# Screening of lead-doped crystals that contain phosphorus for a given change in volume per atom

We sought the crystal among 11 lead-doped crystals that contain phosphorus whose change in volume per atom is 3.76 %, within 0.10 %. The change in volume per atom was calculated for one candidate at a time with SevenNet-0 in SevenNet.

Earlier calculations provide the distance to the site's neighbours for every candidate. These values are given in the following table.

| candidate | crystal structure | defect | mean distance to neighbours (Å) |
|---|---|---|---|
| GaInSbP | P3m1 | Pb-doped, cell of 36 atoms | 2.88 |
| AlGa2In2P5 | R3m | Pb-doped, cell of 30 atoms | 2.65 |
| Sc2PCl3 | P4/mmm | Pb-doped, cell of 24 atoms | 2.75 |
| AlIn5As2P4 | Cm | Pb-doped, cell of 36 atoms | 2.74 |
| AlInSbP | Pmm2 | Pb-doped, cell of 32 atoms | 2.89 |
| CdGeP2 | I-42d | Pb-doped, cell of 40 atoms | 2.77 |
| MgPt5P | P4/mmm | Pb-doped, cell of 28 atoms | 2.91 |
| K2NaInP2 | C2/c | Pb-doped, cell of 24 atoms | 2.83 |
| AlGa2P3 | P3m1 | Pb-doped, cell of 36 atoms | 2.67 |
| AlP | wurtzite | Pb-doped, cell of 36 atoms | 2.67 |
| Al2GaP3 | P3m1 | Pb-doped, cell of 24 atoms | 2.64 |

In earlier results for lead-doped crystals that contain phosphorus, crystals whose distance to the site's neighbours is larger mostly have a smaller change in volume per atom. We rely on this trend when selecting candidates.

Pb-doped GaInSbP was calculated first and gave a change in volume per atom of 0.65 %. The value was too low. The next candidate, Pb-doped Al2GaP3, has a smaller distance to the site's neighbours of 2.64 Å, and it gave 3.82 %. It is therefore the crystal that was looked for. The search required two runs.